# Finding the strain along [001] under uniaxial stress that gives Fe2Ni3Pt3 (P4mm) a target volume per atom

At what strain along [001] under uniaxial stress does the volume per atom of Fe2Ni3Pt3 (P4mm) come to 13.249 Å³, within 0.008 Å³? To find out, we ran MACE-MPA-0 calculations in MACE at several settings. The settings open to us are -2, -1, 0 and +1 %, and no runs are possible in between.

A first run at 0 % comes out at 13.225 Å³.
Our current value is too low. Physics points the way here: stretching a crystal usually gives it more volume. Following that, we moved to +1 % and obtained 13.263 Å³.
We have to stop here without a match. The settings 0 % and +1 % sit next to each other, and their results bracket the target of 13.249 Å³, but both miss it by more than the tolerance allows. The better one is +1 %, at 13.263 Å³, and a straight line between them crosses the target near +0.6 %.